Here we look for the biaxial strain in the (0001) plane at which the minimum direct gap of ScAlO3 (R3c) equals 5.02 eV, within 0.01 eV, based on PBE calculations in CP2K 2026.2. The crystal structures were relaxed with LDA before these calculations. Runs are available only at the following settings: -1.6, -0.8, 0, +0.8 and +1.6 %.

A first run at 0 % yields 4.94 eV.
The value is below the target, and a single run cannot tell the direction. A second run at +1.6 % gives 4.82 eV.
A straight line through the last two runs reaches the target at about −1.07 %. The nearest available setting is −0.8 %, which gives 4.98 eV.
Drawing a straight line through the last two results puts the target near −1.40 %. The closest setting on offer is −1.6 %, and it gives 5.02 eV.
That is within the tolerance, so the search ends here.